This entry determines, by PET-OMAD-S+D3(BJ) calculations in UPET, the biaxial strain in the (0001) plane at which AlInAsP (R3m) attains a density of 4.52 g/cm³ within 0.01 g/cm³. Calculations can be done at -2, -1, 0, +1 and +2 % and at no other settings.

The first run, at 0 %, gives 4.40 g/cm³. With the value too low at this point, I use the fact that stretching a crystal usually lowers its density. Accordingly I run -2 % next, which gives 4.52 g/cm³. This result lies close enough to 4.52 g/cm³, and the search ends after two runs.